Which of the films that contain magnesium has the wanted surface energy?

The question is which of 13 films that contain magnesium has a surface energy of 1.4 J/m², within 0.1 J/m². It is answered by calculating the surface energy of the candidates one by one, with PBEsol in GPAW 26.7.0.

The mean nearest-neighbour distance of each candidate is known from earlier calculations and is listed in the following table.

\begin{tabular}{lrrr}
\hline
candidate & crystal structure & film & mean nearest-neighbour distance (Å) \\
\hline
Mg2Cu2SnSb(100) & Pmn2\_1 & 8.7 Å & 2.612 \\
Li2Mg3Au(10-10) & P-3m1 & 16.1 Å & 2.766 \\
MgHgSe2(11-20) & R3m & 6.4 Å & 2.552 \\
MgZn3O4(010) & Amm2 & 3.9 Å & 1.901 \\
MgSe(110) & zinc blende & 8.4 Å & 2.518 \\
MgTa2O6(001) & P4\_2/mnm & 9.2 Å & 1.888 \\
Li5Mg(10-10) & P-62m & 9.1 Å & 2.994 \\
MgZn4S5(100) & I-4 & 8.6 Å & 2.222 \\
MgGeO3(001) & C2/c & 7.6 Å & 1.802 \\
MgZnPI(11-20) & P3m1 & 4.3 Å & 2.372 \\
MgFeF4(010) & Cmmm & 13.7 Å & 1.981 \\
MgGeAs2(110) & I-42d & 4.2 Å & 2.398 \\
MgTe2(110) & Pa-3 & 9.9 Å & 2.800 \\
\hline
\end{tabular}

The choice of candidates can be guided by earlier results for films that contain magnesium. In those, the surface energy was mostly lower when the mean nearest-neighbour distance was larger. First, Li5Mg(10-10) is calculated, and a value of 0.5 J/m² is found. A smaller mean nearest-neighbour distance should bring the value up, so MgHgSe2(11-20) is chosen, with 2.552 Å. Its result is 0.4 J/m². The rule of thumb does not hold for MgHgSe2(11-20): its result has moved away from the target. Other factors besides mean nearest-neighbour distance must play a part, and the search is continued. A smaller mean nearest-neighbour distance should bring the value up, so MgFeF4(010) is chosen, with 1.981 Å. Its result is 0.6 J/m². This result is too low, so a crystal with a smaller mean nearest-neighbour distance is chosen next: MgGeO3(001), whose mean nearest-neighbour distance is 1.802 Å. It gives 1.4 J/m². This crystal is therefore the one that was looked for, and the search is complete.